The task was to find which of 12 crystals that contain calcium has a minimum optical phonon frequency of 30.8 cm⁻¹, within 5.0 cm⁻¹. The minimum optical phonon frequency was calculated for one candidate at a time with PET-OMAD-S in UPET.

For all candidates, the mean atomic mass was available beforehand, as listed below.

<table>
<tr><th>candidate</th><th>structure</th><th>mean atomic mass (u)</th></tr>
<tr><td>CaPd2</td><td>cubic Laves</td><td>84</td></tr>
<tr><td>CaI2</td><td>Pnnm</td><td>98</td></tr>
<tr><td>CaMg2BiP</td><td>P3m1</td><td>66</td></tr>
<tr><td>Ca2AlSb</td><td>Amm2</td><td>57</td></tr>
<tr><td>Ca2ZnN2</td><td>I4/mmm</td><td>35</td></tr>
<tr><td>CaClF</td><td>half-Heusler</td><td>32</td></tr>
<tr><td>Ca2PBr</td><td>R-3m</td><td>48</td></tr>
<tr><td>Ca3SbAs</td><td>Pmm2</td><td>63</td></tr>
<tr><td>CaC2</td><td>P-1</td><td>21</td></tr>
<tr><td>CaBe2Sb2</td><td>P-3m1</td><td>60</td></tr>
<tr><td>Sr2CaBi2</td><td>P-3m1</td><td>127</td></tr>
<tr><td>CaMgSi</td><td>P4/nmm</td><td>31</td></tr>
</table>

Previous results for crystals that contain calcium had shown that a higher mean atomic mass was mostly accompanied by a lower minimum optical phonon frequency, and the next pick was based on this.

The search started with CaClF, which gave 122.1 cm⁻¹. Since the value exceeded the target, CaPd2 was chosen for its higher mean atomic mass of 84 u. The result was 53.8 cm⁻¹. A straight line through the last two results put the target at a mean atomic mass of about 102 u. Of the remaining candidates, CaI2 came nearest (98 u) and gave 29.7 cm⁻¹. The result met the target of 30.8 cm⁻¹ within the tolerance, so this was the crystal being sought.